Aim: find the biaxial strain in the (0001) plane at which the density of GePbB2O6 (R-3) reaches 6.11 g/cm³, within 0.01 g/cm³. Calculations with PBEsol in GPAW answer this. The available settings are -3, -1.5, 0, +1.5 and +3 %. No other setting can be run.

Start at +3 %. The run gives 5.87 g/cm³. The value so far is too low. Since stretching a crystal usually lowers its density, the next setting is +1.5 %. It gives 5.93 g/cm³. From the last two runs, a straight line puts the target at about -3.0 %. At -3 %, the closest setting, the run gives 6.11 g/cm³. This is within the tolerance. The search ends.